### Finding a crystal with a chosen elastic constant C12 among crystals that contain phosphorus

Among 12 crystals that contain phosphorus, I looked for one with an elastic constant C12 of 16.8 GPa, within 4.0 GPa. I calculated the elastic constant C12 with SevenNet-l3i5 in SevenNet, one candidate at a time. Here are the candidates with their mean nearest-neighbour distance, as found in earlier calculations:

| candidate | structure | mean nearest-neighbour distance (Å) |
|---|---|---|
| LaMg2PO2 | I4/mmm | 2.300 |
| Al5GaAs5P | P3m1 | 2.617 |
| Sr2Ti2P2OF2 | I4/mmm | 2.378 |
| Ta2VWP4 | P3m1 | 2.467 |
| LuPd4P2 | P4_2/mnm | 2.452 |
| Cs2AgPBr6 | P4/mmm | 2.876 |
| Al2AsP | R-3m | 2.555 |
| YP | rock salt | 2.839 |
| InP | zinc blende | 2.579 |
| Mn2Cu2AsP | P4mm | 2.347 |
| Al2InP3 | P3m1 | 2.406 |
| MnCoP | P-62m | 2.261 |

Earlier results show that, among crystals that contain phosphorus, a larger mean nearest-neighbour distance mostly goes with a lower elastic constant C12. This guided which candidate I tried next.

For the first candidate, Ta2VWP4, I obtained 130.5 GPa.

To bring the value down, I turned to a crystal with a larger mean nearest-neighbour distance. That was Al2AsP, at 2.555 Å, which gave 58.0 GPa.

A linear estimate from the last two results points to a mean nearest-neighbour distance of about 2.605 Å. Among those left, Al5GaAs5P with 2.617 Å comes closest, and its result was 58.7 GPa.

Here Al5GaAs5P went the wrong way, contrary to the rule of thumb. Clearly more than the mean nearest-neighbour distance matters, and I went on from there. To bring the value down, I turned to a crystal with a larger mean nearest-neighbour distance. That was YP, at 2.839 Å, which gave 50.7 GPa.

Since the result was too high, the next candidate needed a larger mean nearest-neighbour distance. I chose Cs2AgPBr6, with 2.876 Å, and got 16.7 GPa.

The value is close enough to 16.8 GPa, so this crystal is the one I wanted, found after five runs.